The task is to find the biaxial strain in the (111) plane at which Ca3SbN (Pm-3m) has a volume per atom of 22.598 Å³. A result within 0.050 Å³ counts. We use r2SCAN in VASP. Keep in mind that we cannot pick any setting we like. Runs exist for -3, -2, -1 and 0 % and nothing else.

The first run is at 0 %. It gives 22.954 Å³.

Physics tells us that stretching a crystal usually gives it more volume. The value is too high, so we step to -2 %. The result is 22.238 Å³.

Draw a straight line through the last two runs. It reaches the target at about -1.0 %. The nearest available setting is -1 %. It gives 22.597 Å³.

This is within the tolerance, and the search ends. In total we made three runs.

Below, each run appears once, in the order in which it was made.

```
strain (%),volume per atom (Å³)
0,22.954
-2,22.238
-1,22.597
```